**Setting shear strain between [001] and [110] so that GaAs (zinc blende) has the wanted maximum zone-centre phonon frequency without LO shift**

Which shear strain between [001] and [110] gives GaAs (zinc blende) a maximum zone-centre phonon frequency without LO shift of 274.13 cm⁻¹, within 0.50 cm⁻¹? Each run is an r2SCAN calculation in the unnamed code. Runs are limited to 0, +2.25, +4.5 and +6.75 %.

Initial setting 0 % gives 265.04 cm⁻¹. First run at an extreme setting: the value is too low. All remaining settings lie on one side of it. Next is +4.5 %, with a result of 271.62 cm⁻¹. Drawing a straight line through the last two results gives about +6.2 %. +6.75 % is the nearest setting and yields 274.45 cm⁻¹. That is near enough to 274.13 cm⁻¹, so the search ends after three runs.